**Surface energy of NiSi (P2_13) as a function of thickness of a film with (001) faces**

This part of the data set records a search for the thickness of a film with (001) faces that brings the surface energy of NiSi (P2_13) to 0.87 J/m², to within 0.01 J/m², using calculations with r2SCAN in the unnamed code. Because runs are possible only at 4.5, 6.7, 8.9 and 11.2 Å, any setting outside this list lies beyond what the data set can address.

Starting at 8.9 Å, the value obtained is 0.90 J/m².
This is too high, and a single run does not show which way to move, so a second run is made at 11.2 Å, which gives 0.87 J/m².
That result lies close enough to the target of 0.87 J/m², and no further runs were needed.